Which of the 12 crystals that contain silver has a minimum direct gap of 1.75 eV, give or take 0.09 eV? I checked one candidate at a time with revTPSS calculations in VASP. All structures had been relaxed beforehand with PBEsol. For guidance I had the mean atomic mass of all candidates already, as in this table.

| candidate | structure | mean atomic mass (u) |
|---|---|---|
| Na4AgCl5 | Immm | 38 |
| Ag6HgCl8 | Fm-3m | 75 |
| Rb2AgPO4 | P2_1/m | 47 |
| AgNO3 | R3c | 34 |
| AgI | wurtzite | 117 |
| TaNbAg2O6 | R3 | 59 |
| ScAgF4 | P4/mmm | 38 |
| CsAgH2 | R-3m | 61 |
| Li3AgH8N4 | I-4 | 12 |
| NaNb2AgO6 | R3 | 41 |
| Ag4BN2Cl | P4/mmm | 63 |
| MgAg6Cl8 | Fm-3m | 64 |

Among crystals that contain silver, a higher mean atomic mass has mostly gone with a smaller minimum direct gap in earlier results. That steered which candidate I picked next.

I started with Ag4BN2Cl, which gave 0.22 eV. The value was below the target. Going to a lower mean atomic mass meant Li3AgH8N4, at 12 u, which gave 2.24 eV. The last two results, joined by a straight line, point to a mean atomic mass of about 24 u. Among those left, AgNO3 is closest with 34 u. Its result was 1.74 eV. That matches the target of 1.75 eV, so the search among the crystals ended here after three runs.